Screening point defects in crystals that contain magnesium by maximum gap near the Fermi level

Which of 12 point defects in crystals that contain magnesium comes to a maximum gap near the Fermi level of 0.559 eV, within 0.100 eV, is found by calculating the candidates one after another with PBEsol in the unnamed plane-wave code.

The table below gives the change in volume per atom for each candidate, taken from earlier calculations.

```
candidate   crystal structure                      defect  change in volume (%)
MgGeAs2                 I-42d  Cu-doped, cell of 40 atoms                 −0.64
MgSiN2                 Pna2_1                    12.5% Se                 11.87
MgZn4Se4S                 R3m  Bi-doped, cell of 30 atoms                  3.43
MgCdHg3S5                Imm2                    6.67% Ag                 −0.58
RbMgF3       cubic perovskite                      25% Sr                  3.48
Mg4ZnO5                  Immm   F-doped, cell of 50 atoms                  1.88
MgSnO3                    R-3  In-doped, cell of 40 atoms                  0.48
Mg2SnSe3                 Immm  Ga-doped, cell of 30 atoms                 −2.11
Mg2Si2AsP3                 C2  Te-doped, cell of 32 atoms                  1.79
MgZnCd2S4                  Pm                    6.25% Cl                  1.80
MgZn6CdO8                  Cm                    16.7% Al                 −0.35
MgCu2SiS4              Pmn2_1  In-doped, cell of 32 atoms                  2.72
```

Previous results for point defects in crystals that contain magnesium point to a pattern. Those with a larger change in volume per atom tend to have a larger maximum gap near the Fermi level, and this pattern steers the search. First in line is Ga-doped Mg2SnSe3, with a result of 0.365 eV. To bring the value up toward the target, we take Cu-doped MgGeAs2, with a larger change in volume per atom of −0.64 %. Its result is 0.561 eV. This is close enough to the target of 0.559 eV, so this crystal is the one the search was looking for, found after two runs.